Goal: a band gap of 2.27 eV, within 0.09 eV, among 13 crystals that contain yttrium. One candidate per run, calculated with PBE in VASP.

The table lists the volume per atom for each candidate, taken from earlier calculations.

\begin{tabular}{lrr}
\hline
candidate & structure & volume per atom (Å³) \\
\hline
YCrO3 & R-3c & 11.1 \\
Y3GaN4 & P-43m & 16.6 \\
YHO2 & Pnma & 12.2 \\
Y2AlBN4 & Cm & 13.4 \\
YHf2Nb & Pmm2 & 23.1 \\
Y3Al3Ni2Pd & P-6 & 18.9 \\
YTiO3 & P3m1 & 12.1 \\
Y4GaN5 & R3m & 17.1 \\
Y2ScInN4 & I-4m2 & 13.6 \\
LaYAl2O6 & Pm & 12.7 \\
YCo2Si2 & I4/mmm & 14.7 \\
Y2In3BAs6 & Cm & 26.8 \\
YScIn2N4 & Pmm2 & 13.1 \\
\hline
\end{tabular}

Among crystals that contain yttrium, earlier results show that a larger volume per atom mostly goes with a smaller band gap. This guides the choice of candidates.

Run 1: Y2In3BAs6, giving 0.00 eV. Next, with a smaller volume per atom: Y4GaN5 (17.1 Å³), giving 0.89 eV. To raise the result, YHO2 is tried, with a smaller volume per atom of 12.2 Å³. It gives 4.79 eV. From a straight line through the last two runs, the target lies near a volume per atom of 15.4 Å³. YCo2Si2 (14.7 Å³) is nearest among the rest and gives 0.00 eV. The result lies below the target, so the search moves to a smaller volume per atom. LaYAl2O6, at 12.7 Å³, gives 2.24 eV. This is the crystal being looked for. The search ends after five runs.